The question: at which strain along [110] under uniaxial stress does the transverse strain of GaP (zinc blende) reach 0.40 %, within 0.04 %? Calculations with PET-OMat-S in UPET answer it. Runs are available only at -2, -1, +1 and +2 %.

The search starts at -1 %, which gives 0.21 %. At this point the value is too low. A known fact helps here: a crystal that is stretched in one direction usually shrinks across it. It points the search toward -2 %. The value for -2 % is 0.42 %. This falls within the tolerance. No further runs are needed. Interpolation gives about -1.90 % as the setting for exactly 0.40 %.